Biaxial strain in the (111) plane required for a given mean nearest-neighbour distance of AlP (zinc blende)

Question: at which biaxial strain in the (111) plane does the mean nearest-neighbour distance of AlP (zinc blende) reach 2.3458 Å, within 0.0020 Å? Calculations with PBEsol in Quantum ESPRESSO are used to answer it. Only the settings -2.4, -1.6, -0.8 and 0 % are accessible to the calculations.

A first calculation at -0.8 % gives 2.3561 Å.

The current value is too high. Since stretching a crystal usually moves its atoms apart, the next run moves to -1.6 %, which gives 2.3451 Å. The target is met at -1.6 %, with 2.3451 Å, after two runs.